This search goes through 11 crystals that contain boron, calculating the estimated Vickers hardness of each in turn with PBEsol in Quantum ESPRESSO, until one reaches 38.44 GPa within 1.00 GPa.

Each candidate's bulk modulus, known from earlier calculations, is shown in the table.

<table>
<tr><th>candidate</th><th>structure</th><th>bulk modulus (GPa)</th></tr>
<tr><td>B4AsN3</td><td>P-43m</td><td>268.5</td></tr>
<tr><td>Al3B2As3P2</td><td>R3m</td><td>92.0</td></tr>
<tr><td>B2PN</td><td>I-42d</td><td>242.7</td></tr>
<tr><td>Al2InBN4</td><td>P-42m</td><td>209.9</td></tr>
<tr><td>Al3BN4</td><td>P-43m</td><td>231.3</td></tr>
<tr><td>AlB2P3</td><td>Imm2</td><td>131.1</td></tr>
<tr><td>In3BSb4</td><td>P-43m</td><td>52.0</td></tr>
<tr><td>Ga2BP3</td><td>Imm2</td><td>104.5</td></tr>
<tr><td>Al2BAsP2</td><td>Imm2</td><td>98.5</td></tr>
<tr><td>B4PN3</td><td>Cm</td><td>284.1</td></tr>
<tr><td>GaB2P3</td><td>Imm2</td><td>133.3</td></tr>
</table>

Guiding the choice is a trend from earlier results for crystals that contain boron: those with a higher bulk modulus mostly have a higher estimated Vickers hardness. For GaB2P3, the first candidate, the estimated Vickers hardness is 15.72 GPa. Too low. Turning to a higher bulk modulus, the next candidate is B4AsN3 (268.5 GPa), which gives 35.69 GPa. With the value too low, B4PN3 is tried next for its higher bulk modulus of 284.1 GPa. Result: 38.60 GPa. That matches the target of 38.44 GPa, so this is the crystal the search was looking for. Total: three runs.